A target maximum zone-centre phonon frequency without LO shift among crystals that contain oxygen

The aim is to find, among 12 crystals that contain oxygen, one with a maximum zone-centre phonon frequency without LO shift of 764.89 cm⁻¹, to within 30.00 cm⁻¹. The maximum zone-centre phonon frequency without LO shift is calculated with SevenNet-0 in SevenNet 0.13.0, one candidate at a time. For each candidate, the mean nearest-neighbour distance from earlier calculations is as follows.

\begin{tabular}{lrr}
\hline
candidate & structure & mean nearest-neighbour distance (Å) \\
\hline
CaTi2PbO6 & Pmm2 & 1.9731 \\
Mg3ZrHf2O9 & P4/mmm & 2.2031 \\
Mg2Sc3GaO8 & R-3m & 2.0430 \\
SiCO4 & P2\_1 & 1.4270 \\
Si2SnCO8 & P-4m2 & 1.5394 \\
FeNi5O6 & C2/m & 2.1050 \\
HfTi2N2O & I4mm & 2.1082 \\
SrZr2PbO6 & I-42m & 2.2254 \\
WMoO6 & P2\_1/m & 1.8543 \\
ZrZnO3 & R-3 & 2.0647 \\
K5AuCO & R3m & 2.6653 \\
Sr2ZrIrO6 & P4/mmm & 2.1920 \\
\hline
\end{tabular}

The choice is guided by earlier results for crystals that contain oxygen: where the mean nearest-neighbour distance is larger, the maximum zone-centre phonon frequency without LO shift is mostly lower.

First comes WMoO6. Its maximum zone-centre phonon frequency without LO shift is 969.40 cm⁻¹. Above target. Next is HfTi2N2O, whose mean nearest-neighbour distance is larger, at 2.1082 Å. It returns 571.76 cm⁻¹. The straight line through the two latest results meets the target at a mean nearest-neighbour distance near 1.9849 Å. The next candidate, CaTi2PbO6 (1.9731 Å), returns 768.49 cm⁻¹. That matches the target of 764.89 cm⁻¹ within the tolerance, so this is the crystal looked for, found after three runs.